Goal: find the biaxial strain in the plane normal to [001] at which the shortest interatomic distance of TiAl3 (I4/mmm) is 2.706 Å, give or take 0.006 Å. The calculations are done with PBE in the unnamed plane-wave code. Runs can only be done at the following settings: -2.43, -1.2, -0.71, 0, +0.28, +1.63, +1.91 and +4.2 %.

The first run, at 0 %, gives 2.721 Å. Given that stretching a crystal usually moves its atoms apart, and with the last value too high, the search moves on to -1.2 %. That run gives 2.687 Å.

The last two runs, joined by a straight line, point to about -0.53 %. So we take -0.71 %, the closest available setting, which gives 2.702 Å. With that, the result is inside the tolerance and no further runs are needed.